Search over biaxial strain in the (010) plane for a target mean nearest-neighbour distance in Bi7As3 (Cm)

This search aimed to find the biaxial strain in the (010) plane that brings the mean nearest-neighbour distance of Bi7As3 (Cm) to 2.8599 Å, within 0.0006 Å. All runs used PBE in Quantum ESPRESSO. The possible settings were -3, -2, -1 and 0 %, and runs were restricted to these.

The first run, at 0 %, gave 2.8730 Å. Because stretching a crystal usually moves its atoms apart and the last result was too high, the next setting followed directly: -1 %. Its run gave 2.8694 Å. Following a straight line through the last two points, the target should be reached near -3.6 %. We used -3 %, the nearest available setting, and obtained 2.8603 Å. That result met the target of 2.8599 Å, and no further runs were made.